Among 14 crystals that contain magnesium, we look for a Young's modulus of 46.36 GPa within 5.00 GPa, calculating one candidate after another with PBEsol in the unnamed plane-wave code.

Below is the formation energy of each candidate, as obtained in earlier calculations.

| candidate | structure | formation energy (eV/atom) |
|---|---|---|
| Ca2Mg4TeS5 | C2/m | −1.58 |
| Mg6Se5S | C2/m | −1.30 |
| Mg2Zn3CdO6 | Cm | −1.77 |
| MgCuP | P6_3/mmc | −0.42 |
| CaMgSi2Ge2 | R3m | −0.22 |
| Mg2Cd2TeSe3 | R3m | −0.79 |
| Mg4HfSiO8 | F-43m | −2.90 |
| MgSn2Bi2 | R-3m | −0.04 |
| Mg2GaIn3O8 | R-3m | −1.98 |
| MgCdSeS | Pmm2 | −0.95 |
| MgZnCd2S4 | Pm | −0.87 |
| NaMg2AlTe4 | I-42m | −0.71 |
| Mg4TeSe2S | P3m1 | −1.14 |
| Y3Mg2In | P-3m1 | −0.29 |

Candidates are chosen using a trend seen in earlier results for crystals that contain magnesium. Those with a higher formation energy mostly show a lower Young's modulus.

First, Mg6Se5S: the result is 111.57 GPa. Since the value is above the target, we turn to CaMgSi2Ge2, with a higher formation energy of −0.22 eV/atom. It returns 91.34 GPa. The result exceeds the target. We move to a higher formation energy and take MgSn2Bi2 (−0.04 eV/atom), which yields 50.07 GPa. The result is close enough to 46.36 GPa, and this crystal completes the search.